The question is at which pressure the minimum optical phonon frequency of IrSn2 (fluorite) reaches 148.60 cm⁻¹, within 0.50 cm⁻¹. I answered it with calculations using PBEsol in GPAW. Runs were only possible at 0, 1, 2 and 4 GPa, so the answer is limited to those points.

I began at 0 GPa and got 145.95 cm⁻¹.

With the first run at the end of the range already too low, the search could only move one way. Running 1 GPa gave 148.81 cm⁻¹. That matches 148.60 cm⁻¹ within tolerance, so the search is done.